**Picking a candidate from crystals of three elements with a given Young's modulus**

We have 15 crystals of three elements and want the one whose Young's modulus is 77 GPa, give or take 10 GPa. Each candidate is calculated separately with PET-OMAD-S in UPET 0.3.1.

Here are the mean nearest-neighbour distances of the candidates, taken from calculations done before:

\begin{tabular}{lrr}
\hline
candidate & structure & mean nearest-neighbour distance (Å) \\
\hline
HfTiSi4 & F222 & 2.5830 \\
MgHgS2 & R3m & 2.4709 \\
GeSn2Pb & P3m1 & 2.7272 \\
CaInGe & P-62m & 2.8967 \\
KLiS & P4/nmm & 2.7263 \\
Hf4C3N & Cmmm & 2.2861 \\
In5BiSb4 & I-4m2 & 2.8311 \\
Sc2Al5Rh & I4/mmm & 2.8275 \\
Al3AsP2 & Pmn2\_1 & 2.3803 \\
Ga3InN4 & P-43m & 1.9851 \\
Si3GeC2 & Imm2 & 1.9835 \\
Sc3InN4 & Pm-3m & 2.2591 \\
Al3Ru4Si & Im-3m & 2.5552 \\
Al3BAs4 & P-43m & 2.2610 \\
GaBP2 & R3m & 2.0653 \\
\hline
\end{tabular}

A rule of thumb from earlier work on crystals of three elements: where the mean nearest-neighbour distance is larger, the Young's modulus is mostly lower. This guides the choice here. First up is Hf4C3N, with a Young's modulus of 412 GPa. The result is above the target, so I moved to a crystal with a larger mean nearest-neighbour distance, namely CaInGe (2.8967 Å). That gives 49 GPa. A straight line through the last two results puts the target at a mean nearest-neighbour distance of about 2.8496 Å. Of the remaining candidates, In5BiSb4 comes nearest (2.8311 Å), and it gives 54 GPa. Drawing a straight line through the last two points, the target sits near a mean nearest-neighbour distance of 2.5293 Å. The closest remaining crystal is Al3Ru4Si, at 2.5552 Å, which gives 285 GPa. The linear estimate through the last two runs is a mean nearest-neighbour distance near 2.8036 Å. The best match left is Sc2Al5Rh, with 2.8275 Å, giving 171 GPa. The search stops here with nothing found. Based on the runs so far and the rule used to pick candidates, the mean nearest-neighbour distance of the crystal we are looking for has to be between 2.8275 Å and 2.8311 Å. Of the candidates not yet tried, none lands inside that window. For reference, the best we saw was 54 GPa for In5BiSb4.